Target: a formation energy of -1.5744 eV/atom, within 0.1000 eV/atom, among 10 crystals that contain lanthanum. Candidates are calculated one at a time with WC in SIESTA 5.4.2.

The table below lists the volume per atom of every candidate, taken from earlier calculations.

```
candidate	structure	volume per atom (Å³)
LaTe	rock salt	33.068
Li2La	cubic Laves	25.242
CsLaSn2S6	P4/mmm	25.463
La2GePbO6	P4/mmm	14.502
LaScTa2O8	C222	14.828
La2Sb	I4/mmm	32.026
KLaZr2O6	Amm2	14.039
LaAgO3	cubic perovskite	13.391
LaRhGe3	I4mm	19.733
La3TiBi2O9	Cmmm	15.254
```

For crystals that contain lanthanum, earlier results indicate that volumes per atom and formation energies mostly rise together. Candidates are chosen accordingly.

1. The search begins with CsLaSn2S6, which gives -1.0117 eV/atom.
2. A candidate with a smaller volume per atom should bring the value down. The next one is Li2La, whose volume per atom is 25.242 Å³, and it gives 0.1133 eV/atom.
3. For Li2La the result moved the wrong way. This shows that volume per atom alone does not determine the outcome. The search continues. A candidate with a smaller volume per atom should bring the value down. The next one is LaAgO3, whose volume per atom is 13.391 Å³, and it gives -1.6120 eV/atom.

This crystal satisfies the search for -1.5744 eV/atom. Total: three runs.